This search looks for the pressure at which the minimum direct gap of K2SeBr6 (Fm-3m) comes to 1.75 eV, within 0.01 eV. Each run uses PBEsol in GPAW 26.7.0. All structures come from an earlier relaxation with r2SCAN. Only the values 0, 1, 2 and 3 GPa can be sampled in the calculations.

The starting point is 3 GPa. It gives 1.67 eV.

Run one used the outermost setting, and the value came out too low. The remaining settings are all on one side. The search moved to 1 GPa. This run gave 1.76 eV.

This is within the tolerance of the target. The search ends here.